The pressure needed for a set mean nearest-neighbour distance of LiZnN (half-Heusler)

Goal: the pressure at which LiZnN (half-Heusler) has a mean nearest-neighbour distance of 2.053 Å, within 0.004 Å. Calculations with PET-MAD-S 1.6 in UPET. Settings other than 0, 5, 10 and 15 GPa cannot be run.

Start at 0 GPa, giving 2.109 Å.

The value is too high. Since pressure usually brings the atoms closer together, the next setting is 10 GPa, which gives 2.060 Å.

Right direction, not far enough. Next 15 GPa: 2.040 Å.

The search ends with no setting in tolerance. The results for the neighbouring settings 10 GPa and 15 GPa bracket the target of 2.053 Å. 10 GPa comes closest, at 2.060 Å. Interpolating linearly between them gives about 11.8 GPa.